**Tuning the density of InAlN2 (P3m1) by varying the share of In replaced by Sc**

The task is to find the share of In replaced by Sc at which InAlN2 (P3m1) has a density of 4.0 g/cm³, within 0.1 g/cm³. The calculations are carried out with MACE-MPA-0 in MACE. The set of available settings is limited to 0, 33.3, 66.7 and 100 %.

A first run at 33.3 % yields 4.7 g/cm³.

The value is too high. A second run, at 0 %, is needed to see which direction helps, and it gives 5.3 g/cm³.

A straight line through the last two runs reaches the target at about 72 %. The nearest available setting is 66.7 %, which gives 4.0 g/cm³.

As this falls within the tolerance, we stop the search, having made three runs in total.